We want to find, among 10 films that contain cadmium, a crystal whose electron affinity is 4.06 eV, allowing 0.03 eV. The electron affinity is calculated for one candidate after another with LDA in VASP. The geometry of each crystal comes from an earlier relaxation with r2SCAN.

For each candidate the band gap is known from earlier calculations, and the values are as follows.

| candidate | crystal structure | film | band gap (eV) |
|---|---|---|---|
| CdGeAs2(110) | I-42d | 8.4 Å | 0.595 |
| Cd3Te2Se(010) | Imm2 | 20.2 Å | 0.722 |
| Cd3SeS2(100) | Imm2 | 8.4 Å | 1.432 |
| MgCdTe2(11-20) | P3m1 | 9.2 Å | 1.917 |
| CdPb4Te4S(11-20) | R3m | 8.8 Å | 0.944 |
| CdSnAs2(11-20) | R-3m | 4.0 Å | 1.172 |
| InCdSbS(11-20) | R3m | 11.0 Å | 0.736 |
| CdHgTeSe(11-20) | P3m1 | 4.6 Å | 1.688 |
| Cd5Te4Se(100) | I-4m2 | 9.1 Å | 1.181 |
| ZnCd2Te2Se(010) | Imm2 | 6.6 Å | 1.009 |

We are guided by earlier results for films that contain cadmium, in which those with a larger band gap mostly show a smaller electron affinity. First we calculate Cd5Te4Se(100) and obtain 4.34 eV. That is too high, so we turn to a crystal with a larger band gap: CdHgTeSe(11-20), whose band gap is 1.688 eV. It gives 4.05 eV. That matches the target of 4.06 eV, so this crystal is the one sought.